### Adjusting strain along [11-20] under uniaxial stress to reach a set Fermi velocity for CoPd (WC type)

Task: find the strain along [11-20] under uniaxial stress at which the Fermi velocity of CoPd (WC type) reaches 3.359 ×10⁵ m/s, within 0.002 ×10⁵ m/s. Calculations use PBEsol in SIESTA 5.4.2. The available settings are limited to -2.4, -1.2, 0, +1.2 and +2.4 %, and no runs are possible in between.

Starting at 0 %, the result is 3.338 ×10⁵ m/s. Since the value is too low and one run does not show the trend, the next run is at -2.4 %. Result: 3.365 ×10⁵ m/s.

The results at -2.4 % and 0 % bracket the target. A run at -1.2 %, between them, yields 3.359 ×10⁵ m/s. The search ends here, since the result is close enough to the target. Total: three runs.